Which of 8 crystals that contain nitrogen has an elastic constant C12 of 157 GPa, within 5 GPa? We calculate the elastic constant C12 with PBEsol in VASP 6.6.1, one candidate at a time. From earlier calculations, the candidates have the following values of volume per atom.

| candidate | structure | volume per atom (Å³) |
|---|---|---|
| ZnCdNF | P3m1 | 14.695 |
| ZrHf2C2N | I4mm | 12.097 |
| Ca3AuN | Pm-3m | 21.724 |
| Si5SnN8 | R-3m | 9.100 |
| Hf5SiN8 | F-43m | 12.168 |
| Ca3GeN | Pm-3m | 21.590 |
| AlGa3As2N2 | P-4m2 | 15.880 |
| ZrTi2N3 | I4/mmm | 10.284 |

The choice of candidate is guided by earlier results for crystals that contain nitrogen, in which a larger volume per atom mostly came with a lower elastic constant C12.

A first calculation for Ca3AuN gives 30 GPa. The value falls short of the target, so we go to a smaller volume per atom. For ZrHf2C2N (volume per atom 12.097 Å³), the result is 159 GPa. This crystal is the one we were looking for, so the search ends after two runs.